## Finding the share of P replaced by Bi that gives BaNaP (P-62m) a target lattice parameter c

At which share of P replaced by Bi does the lattice parameter c of BaNaP (P-62m) come to 4.93 Å, within 0.02 Å? To answer this, PBEsol calculations are run in the unnamed code at several settings. Runs are available only at the following settings: 0, 33.3, 66.7 and 100 %.

Starting at 100 %, the calculation returns 5.09 Å. The first run used the setting at one end of the available range, and its result was too high. Only settings on one side of it remain, so the next run uses 66.7 %, which gives 4.92 Å. That is close enough to the target of 4.93 Å, and the search stops after two runs.